We look among 13 crystals that contain zinc for one with a band gap of 1.99 eV, within 0.20 eV. The candidates are calculated one after the other with HSE06+D3(BJ), using VASP 6.6.1. All structures had first been relaxed with PBE, and the calculations were then done on them. The table below gives the mean atomic mass of each candidate, which is known in advance.

```
candidate     structure  mean atomic mass (u)
Zn4Si2GeSnN8         P1                 38.82
Ba2ZnSb2           Ibam                116.71
Mg2ZnSi3N6         P31m                 23.52
Mg3ZnHg2S6         P3m1                 60.99
Mg3ZnO4            C2/m                 25.29
Zn2SiSnN4            Pc                 41.70
ZnCdSn2O6            R3                 51.12
MgZnSi2N4            Pc                 25.24
Zn2CdSe2S            Cm                 72.20
Mg3ZnSe4          P-43m                 56.77
Zn3HgTe2Se2        P3m1                101.23
ZnBe3Se4          P-43m                 51.04
MgZn3Se2S2           Pm                 55.31
```

For crystals that contain zinc, previous results indicate that the band gap is mostly smaller where the mean atomic mass is higher. The search makes use of this when choosing the next crystal.

We start with MgZn3Se2S2. Its band gap is 2.71 eV. The result is above the target. We therefore move to a higher mean atomic mass and take Zn2CdSe2S (72.20 u), which gives 2.03 eV. This is the crystal that was sought, so the search stops after two runs.